### Finding the share of As replaced by P that gives BAs (wurtzite) a target cohesive energy

The question is at which share of As replaced by P the cohesive energy of BAs (wurtzite) reaches 4.94 eV/atom, within 0.03 eV/atom. I answered it with AFQMC calculations in the unnamed code with VASP 6.6.1. The structures were relaxed beforehand with HSE06, not with the method used for these values. Runs are only possible at 0, 50, 75 and 100 %, so I'll stick to those.

At 75 % the first calculation gives 5.07 eV/atom. This is above the target, but one run isn't enough to know where to go, so the second run was at 50 %, giving 4.92 eV/atom. That is within the tolerance, so I stopped there.